## Crystals of three elements: screening by volume per atom

Which of 9 crystals of three elements has a volume per atom of 10.6 Å³, within 0.7 Å³? The volume per atom is calculated with PBE in VASP 6.6.1, one candidate at a time.

The candidates and their mean atomic masses, known in advance:

| candidate | structure | mean atomic mass (u) |
|---|---|---|
| TiTaC2 | P-4m2 | 63 |
| MgHfO3 | Cmcm | 50 |
| Li3AuI4 | I4/mmm | 91 |
| MgSnBi2 | R3m | 140 |
| Zn3Ga4Ni7 | R3 | 63 |
| VCo3N | Pm-3m | 48 |
| CaMnN2 | P6_3/mmc | 31 |
| Cr2Ni21B6 | Fm-3m | 48 |
| Si5GeSn2 | P1 | 56 |

The candidates are crystals of three elements. Earlier results for crystals of three elements indicate that a higher mean atomic mass mostly comes with a larger volume per atom, and this guides which candidate is tried.

1. Starting with TiTaC2, the calculated volume per atom is 13.7 Å³.
2. This is too high, so a crystal with a lower mean atomic mass is next: Si5GeSn2, with 56 u. It gives 24.4 Å³.
3. Si5GeSn2 does not follow the rule of thumb, and the mean atomic mass evidently is not all that matters. The search goes on. The next candidate, CaMnN2, has a lower mean atomic mass of 31 u and gives 10.9 Å³.

The search stops here, since this crystal meets the target. Total: three runs.